The target is a mean nearest-neighbour distance of 1.8378 Å for SiC (zinc blende), with a tolerance of 0.0020 Å. We vary the biaxial strain in the (110) plane and calculate each setting with Tersoff in LAMMPS. Only the settings -2.25, -1.5, -0.75 and 0 % can be computed, and the search is restricted to these values.

The first run, at 0 %, gives 1.8711 Å. The result so far is too high, and stretching a crystal usually moves its atoms apart. On that basis the search continues with -0.75 %, which returns 1.8597 Å. From the last two runs, a linear estimate gives about -2.19 %. At -2.25 %, the nearest available setting, the result is 1.8377 Å. That is close enough to the target of 1.8378 Å, and the search stops after three runs.

The runs discussed above are listed in the table that follows, in the order they were performed.

| strain (%) | mean nearest-neighbour distance (Å) |
|---|---|
| 0 | 1.8711 |
| -0.75 | 1.8597 |
| -2.25 | 1.8377 |